Target density among crystals that contain bromine

Among 12 crystals that contain bromine, the workflow seeks one with a density within 0.10 g/cm³ of 2.49 g/cm³, calculating the density with PBEsol in VASP 6.6.1 for one candidate at a time.

The following table gives the mean atomic mass of every candidate, known in advance.

| candidate | structure | mean atomic mass (u) |
|---|---|---|
| Li6MgBr8 | Fm-3m | 47.01 |
| LiCuBrCl | P3m1 | 46.46 |
| Ag5IBrCl3 | Imm2 | 85.25 |
| K2BrF | P4/mmm | 44.27 |
| NaBr | Cmcm | 51.45 |
| K2CuBr4 | P4/mmm | 65.91 |
| CsRbSnI2Br4 | I-4m2 | 101.17 |
| SrHgAsBr | Pmm2 | 110.76 |
| Cs4Pb4Br11Cl | Pm | 113.74 |
| Cs2CdHgBr6 | P-3m1 | 105.82 |
| CsCuBr3 | P6_3/mmc | 87.23 |
| Cs2Sn2Br3Cl3 | Pmm2 | 84.93 |

The choice is guided by earlier results for crystals that contain bromine: a higher mean atomic mass there mostly comes with a higher density. The first candidate is Cs2CdHgBr6, with a density of 5.15 g/cm³. Next, with a lower mean atomic mass: Li6MgBr8 (47.01 u), giving 3.67 g/cm³. To lower the result, K2BrF is tried, with a lower mean atomic mass of 44.27 u. It gives 2.55 g/cm³. The search stops here, since this crystal matches 2.49 g/cm³.